**Finding the pressure that gives LuYN2 (P-3m1) a chosen change in volume per atom**

At which pressure does the change in volume per atom of LuYN2 (P-3m1) reach -2.152 %, to within 0.300 %? Calculations with r2SCAN in VASP are used to find out. Runs are possible at 4, 8, 12 and 16 GPa and at no other settings.

Starting at 12 GPa, we obtain -5.841 %.

The value is too low. A single run cannot tell us in which direction to move, so we try 4 GPa next, which gives -2.136 %.

Since this is close enough to -2.152 %, the search ends at this point.